**A search over share of Cd replaced by Pb for the wanted mean nearest-neighbour distance of CdHgSeS (P3m1)**

The goal is a mean nearest-neighbour distance of 2.566 Å for CdHgSeS (P3m1), within 0.004 Å. We look for the share of Cd replaced by Pb that gives it. The runs use LDA in VASP 6.6.1. Nothing between the listed points is computed. The available settings are 0, 33.3, 66.7 and 100 %.

First try: 0 %. That gives 2.546 Å.
At the extreme setting used first, the computed value is too low. The remaining settings lie on a single side, and 33.3 % is taken next. It gives 2.563 Å.
That is close enough to the target. The search took two runs.